I looked for a crystal among 11 magnesium-doped crystals that contain oxygen with a substitution energy of 3.7 eV, within 0.2 eV, calculating the substitution energy for one candidate at a time with PET-OMat-S in UPET.

Each candidate's distance to the site's neighbours was already available from earlier calculations. I list them here.

```
candidate,crystal structure,defect,mean distance to neighbours (Å)
Zn3CdO4,Pm,"Mg-doped, cell of 32 atoms",2.01
Zn3GaInO6,R3m,"Mg-doped, cell of 44 atoms",2.17
InCuO2,R-3m,"Mg-doped, cell of 28 atoms",2.15
YCuO2,R-3m,"Mg-doped, cell of 28 atoms",1.89
NaScO2,I4_1/amd,"Mg-doped, cell of 32 atoms",2.22
LiNbO3,R-3,"Mg-doped, cell of 40 atoms",2.14
SrTiO3,I4/mcm,"Mg-doped, cell of 40 atoms",2.73
AlGaIn2O6,R3,"Mg-doped, cell of 40 atoms",2.11
LiTaO3,R3c,"Mg-doped, cell of 40 atoms",2.11
Zn3Cd2O5,R3m,"Mg-doped, cell of 30 atoms",2.02
Li3PO4,Pmn2_1,"Mg-doped, cell of 32 atoms",1.99
```

Among magnesium-doped crystals that contain oxygen, a larger distance to the site's neighbours has mostly gone with a higher substitution energy in earlier results, and I chose candidates accordingly.

Starting with Mg-doped YCuO2, I obtain -1.5 eV. Because this is too low, I picked Mg-doped NaScO2 next, with a larger distance to the site's neighbours (2.22 Å). The calculation yields 3.6 eV. That is within the tolerance of the target, and I stopped the search at this crystal.